## Selecting from crystals that contain hafnium by formation energy

Using LDA in SIESTA 5.4.2, we calculate the formation energy of one candidate after another from 12 crystals that contain hafnium until one comes within 0.070 eV/atom of -0.737 eV/atom. For each candidate we already know the mean atomic mass, as listed below.

```
candidate	structure	mean atomic mass (u)
HfNbAlC	P-3m1	78
HfNb3	P-6m2	114
HfS2	P6_3mc	81
HfNi2	cubic Laves	99
HfAlIrRu	F-43m	125
Sc2HfNbAg4	Pmm2	99
ZrHfCoP	Pm	90
HfWSe4	Pmn2_1	113
ZrHfNb2W2	Pmma	137
HfSnS4	P-4m2	71
HfTaSi4	Pmma	79
Zr3HfCN3	Pm-3m	63
```

For crystals that contain hafnium, previous results indicate that the formation energy is mostly higher where the mean atomic mass is higher. The search makes use of this when choosing the next crystal. We start with Zr3HfCN3. Its formation energy is -2.086 eV/atom. As the result lies below the target, the next choice is HfWSe4, with a higher mean atomic mass of 113 u. It gives -0.763 eV/atom. That matches the target, -0.737 eV/atom, and the search ends here.